**Which strain along [010] under uniaxial stress gives Ru2SnSeS2 (Pc) the wanted density**

For Ru2SnSeS2 (Pc), the strain along [010] under uniaxial stress is varied until the density comes within 0.006 g/cm³ of 7.139 g/cm³. All runs use PET-MAD-S 1.6 in UPET 0.3.1. Only 0, +1, +2 and +3 % can be used as settings.

Starting at 0 % gives a value of 7.175 g/cm³. The last result was too high. The choice of the next setting follows from the fact that stretching a crystal usually lowers its density. That setting is +2 %. It yields 7.093 g/cm³.

By a straight line through the last two results, the target lies at about +0.9 %. +1 % is the nearest setting that can be used. It gives 7.136 g/cm³. This is within the tolerance of the target. The search ends.